Using VASP with PBEsol, a series of runs for ZrCo6SiGe5 (P6mm) was made to locate the biaxial strain in the (0001) plane that gives a volume per atom of 12.915 Å³ to within 0.060 Å³. Runs are restricted to -3, -1.5, 0, +1.5 and +3 %.

A value of 12.597 Å³ is obtained in the first run, at 0 %.

So far the result is too low, and stretching a crystal usually gives it more volume. The search therefore moves to +1.5 %, where the value is 12.877 Å³.

This lies within the tolerance, so the search ends here.